Finding the strain along [11-20] under uniaxial stress that gives NbSiC2 (P6_3mc) a chosen mean nearest-neighbour distance

The question here is at which strain along [11-20] under uniaxial stress the mean nearest-neighbour distance of NbSiC2 (P6_3mc) reaches 1.9692 Å, to within 0.0006 Å. We answer it with PET-OMat-S calculations in UPET 0.3.1. The calculations can only be run at the following settings: -2.4, -1.6, -0.8 and 0 %.

At -0.8 %, the starting point, the calculation yields 1.9650 Å. The result so far is too low. Since stretching a crystal usually moves its atoms apart, the next setting should lie on the side that corrects this, so we ran 0 %, which gave 1.9691 Å. That is close enough to the target of 1.9692 Å, and no further runs were needed. In total the search took two runs.